## Finding the biaxial strain in the (0001) plane that gives MgWN2 (P6_3/mmc) a target effective electron mass

Runs with mBJ in VASP are used to find the biaxial strain in the (0001) plane at which the effective electron mass of MgWN2 (P6_3/mmc) equals 0.49 mₑ within 0.01 mₑ. The structures used here had first been relaxed with HSE06. Calculations are available only at the following settings: -1, 0, +1 and +2 %.

A first calculation at +1 % yields 0.47 mₑ.

Since the result is too low and one run cannot tell the direction, a second run follows at +2 %. It gives 0.46 mₑ.

Drawing a straight line through the last two results puts the target near -1.0 %. At the nearest setting, -1 %, the result is 0.68 mₑ.

The runs at -1 % and +1 % lie on either side of the target. At 0 %, in between, we obtain 0.49 mₑ.

With 0.49 mₑ at 0 %, the target of 0.49 mₑ is met. The search took four runs.

All runs from this section are collected in the following table in the order they were carried out.

```
strain (%)  electron mass (mₑ)
1                         0.47
2                         0.46
-1                        0.68
0                         0.49
```